At which strain along [1-100] under uniaxial stress does the minimum optical phonon frequency of K3NaSe2O8 (P-3m1) reach 14.4 cm⁻¹, within 0.7 cm⁻¹? Calculations with PBEsol in the unnamed plane-wave code answer this. The possible settings are -3, -1.5, 0 and +1.5 %, and no others.

The first run, at 0 %, gives 19.5 cm⁻¹.
This exceeds the target, but a single run cannot show the direction. At +1.5 %, the second run yields 14.1 cm⁻¹.
This lies close enough to the target of 14.4 cm⁻¹, and the search is complete after two runs.